# Tuning the biaxial strain in the (001) plane to reach a chosen mean nearest-neighbour distance in VCr2Te4 (C2/m)

Take VCr2Te4 (C2/m). We change its biaxial strain in the (001) plane until the mean nearest-neighbour distance is 2.6492 Å, within 0.0020 Å. The calculations are PBEsol, done in VASP. There are runs at -3, -2, -1 and 0 %. Those are the only settings we can use.

At 0 %, the first run gives 2.6852 Å. The value came out too high. What we know is that stretching a crystal usually moves its atoms apart. So −1 % is the sensible next step. It gives 2.6759 Å. The last two runs define a straight line. That line reaches the target around −3.9 %. So we go to −3 %, which gives 2.6496 Å. That result falls inside the tolerance. The search ends here, with three runs in total.

The table below lists every run described so far. They appear in the order in which they were done.

```
strain (%)  mean nearest-neighbour distance (Å)
0                                        2.6852
−1                                       2.6759
−3                                       2.6496
```